The biaxial strain in the (001) plane that gives Be2C (antifluorite) a chosen basal-plane lattice thermal conductivity at 300 K

At which biaxial strain in the (001) plane does the basal-plane lattice thermal conductivity at 300 K of Be2C (antifluorite) reach 146 W/(m K)? A deviation of 3 W/(m K) is allowed. The runs use PBEsol in GPAW. The settings at which a calculation may be performed are restricted to -3, -1.5, +1.5 and +3 %.

The first run is at +1.5 %. It gives 95 W/(m K).

Too low so far. One point cannot show the trend. The next run is at +3 %, and it gives 79 W/(m K).

The last two runs give a straight line. That line hits the target at roughly -3.3 %. So the next run is at -3 %. It yields 148 W/(m K).

The target is met within the tolerance. That ends the search after three runs.

Below is a summary of all runs. They follow the order in which they were carried out.

| strain (%) | basal-plane lattice thermal conductivity at 300 K (W/(m K)) |
|---|---|
| 1.5 | 95 |
| 3 | 79 |
| -3 | 148 |